The goal is an ionisation energy of 7.818 eV, to within 0.070 eV, among 13 films that contain gallium. Candidates are calculated one after another with PBEsol in VASP 6.6.1. The band gap of each candidate is known from earlier calculations:

\begin{tabular}{lrrr}
\hline
candidate & crystal structure & film & band gap (eV) \\
\hline
Ga5As4P(11-20) & R3m & 4.0 Å & 1.56 \\
GaAgO2(11-20) & P3m1 & 9.4 Å & 0.28 \\
GaCuSe2(110) & I-42d & 9.8 Å & 1.06 \\
GaInAs2(100) & Pmn2\_1 & 4.1 Å & 1.71 \\
ScGa2InO6(100) & – & 13 Å, Sc at the surface & 2.38 \\
GaInP2(11-20) & P3m1 & 4.0 Å & 1.84 \\
GaNO4(100) & I-4 & 4.5 Å & 3.18 \\
GaIn2SbAs2(010) & Cm & 6.4 Å & 0.20 \\
Sc3Ga2N5(100) & C2/m & 18.0 Å & 0.89 \\
Al5Ga3B2N10(11-20) & – & 8 Å, B at the surface & 2.21 \\
Ga4CdSb4S(11-20) & R3m & 8.6 Å & 0.82 \\
Al2GaIn2As5(010) & Cm & 8.3 Å & 1.04 \\
Ga2AsP(110) & I-42d & 17.7 Å & 0.85 \\
\hline
\end{tabular}

Guide for the choice: in earlier results for films that contain gallium, the ionisation energy was mostly higher where the band gap was larger. Sc3Ga2N5(100) comes first and gives 4.373 eV. Since that is too low, GaNO4(100), with a larger band gap of 3.18 eV, is next. Result: 7.782 eV. The crystal fits the target 7.818 eV. The search is finished.